Using VASP 6.6.1 with HSE06, the band gap is calculated for one of 12 crystals of space group R-3m after another, until one comes within 0.200 eV of 1.763 eV. The structures used here come from an earlier relaxation with LDA.

Below is the mean atomic mass of each candidate, known beforehand.

| candidate | mean atomic mass (u) |
|---|---|
| KTlTeCl6 | 64.86 |
| As | 74.92 |
| ScAlN2 | 24.99 |
| K2BrCl | 48.39 |
| B4C | 11.05 |
| Li5Br2Cl3 | 30.09 |
| Al4Ge | 36.11 |
| Ca2Pt3O8 | 61.03 |
| Ga4Ge | 70.30 |
| Sb | 121.76 |
| Ba2Pt3O8 | 75.99 |
| InAlN2 | 42.45 |

As a guide, earlier results show that crystals of space group R-3m with a higher mean atomic mass mostly have a smaller band gap. The search starts with Ca2Pt3O8, which gives 2.911 eV. That is above the target. Next comes Ba2Pt3O8, with a higher mean atomic mass of 75.99 u, and it gives 1.871 eV. That matches 1.763 eV within the tolerance, so this crystal is the one sought, found after two runs.